**Looking through bismuth-doped crystals to match a required change in volume per atom**

I wanted to find out which of 8 bismuth-doped crystals had a change in volume per atom of 0.90 %, within 0.06 %. The candidates were calculated one at a time with LDA in CP2K 2026.2.

Earlier calculations had given the distance to the site's neighbours for each candidate, as shown in the following table.

| candidate | crystal structure | defect | mean distance to neighbours (Å) |
|---|---|---|---|
| Al2AsP | Pm | Bi-doped, cell of 48 atoms | 2.60 |
| GeSiC2 | P-4m2 | Bi-doped, cell of 32 atoms | 2.15 |
| Mo4Te3Se3S2 | P3m1 | Bi-doped, cell of 36 atoms | 2.87 |
| SnSeS | P3m1 | Bi-doped, −1.2% biaxial strain in the (0001) plane, cell of 27 atoms | 2.97 |
| SiSn | P3m1 | Bi-doped, cell of 24 atoms | 2.82 |
| Si4GeSn3 | P-43m | Bi-doped, cell of 32 atoms | 2.70 |
| MoSnS4 | P-6m2 | Bi-doped, cell of 24 atoms | 2.65 |
| GaS | R-3m | Bi-doped, cell of 52 atoms | 2.60 |

The choice was guided by earlier results for bismuth-doped crystals, in which a larger distance to the site's neighbours was mostly found together with a smaller change in volume per atom.

The first calculation was for Bi-doped GeSiC2, and the result was 2.95 %.

This was too high, so a crystal with a larger distance to the site's neighbours was chosen next: Bi-doped Si4GeSn3, whose distance to the site's neighbours was 2.70 Å. It gave 2.39 %.

To bring the value down, a candidate with a larger distance to the site's neighbours was needed. The choice was Bi-doped SnSeS, at 2.97 Å, and its result was 0.88 %.

This crystal was therefore the one sought, found after three runs.